At which strain along [111] under uniaxial stress does the mean nearest-neighbour distance of MgSe (rock salt) come to 2.705 Å, to within 0.001 Å? Calculations with PBEsol in VASP 6.6.1 are used to answer this. Calculations are available only at the following settings: -4.5, -3, -1.5 and 0 %.

The search begins at 0 %, where the result is 2.724 Å.

So far the result is too high. It is known that stretching a crystal usually moves its atoms apart. The search therefore moves to -3 %, which yields 2.710 Å.

The straight line defined by the last two runs meets the target at approximately -4.1 %. The next run is therefore made at -4.5 %, the nearest available setting, giving 2.705 Å.

This value meets the target of 2.705 Å within the tolerance, which concludes the search.